# A target formation energy sought within crystals of space group I4/mmm

From a set of 14 crystals of space group I4/mmm, a crystal with a formation energy of −0.7612 eV/atom (tolerance 0.1000 eV/atom) is sought. The calculations are carried out with MACE-MPA-0 in MACE, for one candidate at a time.

The mean nearest-neighbour distance of each candidate is known from earlier calculations and is listed below.

```
candidate   mean nearest-neighbour distance (Å)
GaPb2                                     3.216
Y2BiO2                                    2.505
LaRu2Ge2                                  2.643
ZrCo2Si2                                  2.374
Ga2SeO2                                   2.214
Ba3Bi2O6                                  2.350
Sn3Te2S                                   2.999
Cs2Cd2I5Br                                3.207
Pb3Te2S                                   3.095
Ge3Te2S                                   2.804
AlAu2                                     2.770
Zr3TiO8                                   2.171
Sr2AgO4                                   2.164
LaPd2As2                                  2.701
```

In earlier results for crystals of space group I4/mmm, those with a larger mean nearest-neighbour distance have, for the most part, a higher formation energy. The selection of candidates takes this into account. The search begins with Ba3Bi2O6, for which the calculated formation energy is −2.1433 eV/atom. This lies below the target. With its larger mean nearest-neighbour distance of 2.804 Å, Ge3Te2S is calculated next and gives −0.0910 eV/atom. A linear estimate from the two most recent results places the target near a mean nearest-neighbour distance of 2.656 Å. The closest remaining candidate is LaRu2Ge2 (2.643 Å), which yields −0.6960 eV/atom. The result is within the tolerance, and the search ends with this crystal.